Among 13 crystals that contain arsenic, I looked for one with a minimum direct gap of 2.065 eV, within 0.060 eV, calculating one at a time with G0W0@PBE in VASP. Before these calculations, I relaxed the structures with PBE. Each candidate's mean atomic mass was known in advance:

```
candidate          mean atomic mass (u)
Al4AsP3 (Amm2)                       34
Al2InSbAs2 (Cm)                      73
CoAsP (P2_1)                         55
Al2Ga2AsP3 (Fmm2)                    45
B2SbAs (P3m1)                        55
Ga5InAs3P3 (P3m1)                    65
Ga3InAs3P (Pmm2)                     72
Al4As3P (P3m1)                       45
NaAsF6 (R-3)                         26
KHfAsCl2 (P-6m2)                     73
Al3InAs4 (P-4m2)                     62
Al2GaAs2P (I-4m2)                    51
BaPbAsBr (Pmm2)                     125
```

Among crystals that contain arsenic, a higher mean atomic mass has mostly gone with a smaller minimum direct gap in earlier results. That steered which candidate I picked next.

The first candidate was Ga3InAs3P, and its minimum direct gap came out as 0.835 eV.

That is too low, so the next candidate needed a lower mean atomic mass: CoAsP, with 55 u. It gave 0.913 eV.

Too low, so I picked Al2Ga2AsP3, whose mean atomic mass of 45 u is lower. Its result was 2.241 eV.

Since the result was too high, I moved to a crystal with a higher mean atomic mass, Al2GaAs2P (51 u), and got 2.075 eV.

This one fits, and the search ended after four runs.